Which biaxial strain in the (001) plane brings the density of Ge2N2O (Cmc2_1) to 4.50 g/cm³, within 0.01 g/cm³, can be answered with PBEsol calculations in VASP, and that is what was done here. We can run the calculation at -0.5, 0, +0.5 and +1 % and at no other setting.

The first run, at -0.5 %, gives 4.58 g/cm³.

The value so far is too high, and since stretching a crystal usually lowers its density, the next setting to try is 0 %, which gives 4.54 g/cm³.

A linear estimate from the last two results points to roughly +0.50 %. Running at +0.5 %, the nearest setting to that, gives 4.50 g/cm³.

That meets the target within the tolerance, so we can stop here.